Finding the biaxial strain in its plane that gives CrCl3 (single layer) a chosen ionisation energy

In this search, the setting that changes is the biaxial strain in its plane, and the goal is an ionisation energy of 6.545 eV for CrCl3 (single layer), within 0.006 eV. All runs use PBEsol in VASP. Only the following settings can be computed: -1.5, 0, +1.5 and +3 %.

A first calculation at 0 % yields 6.469 eV. This falls short of the target. One result alone cannot tell us the direction to go, so we try +3 % next and get 6.545 eV. This result is within the tolerance, which brings the search to an end.